To find the share of Mg replaced by Cd at which MgAg (CsCl type) has a lattice parameter a of 4.7514 Å (within 0.0030 Å), I ran PBE calculations in VASP 6.6.1. Only 0, 33.3, 66.7 and 100 % are available as settings for the runs.

A first calculation at 0 % returns 4.7104 Å.
The first result, taken at the outermost setting, was under the target. The search can only move one way from there, so 33.3 % followed, giving 4.7285 Å.
A linear estimate from the last two points puts the target near 75 %. The closest setting that can be run is 66.7 %, and it gives 4.7532 Å.
That result is within the tolerance of the target, which ends the search.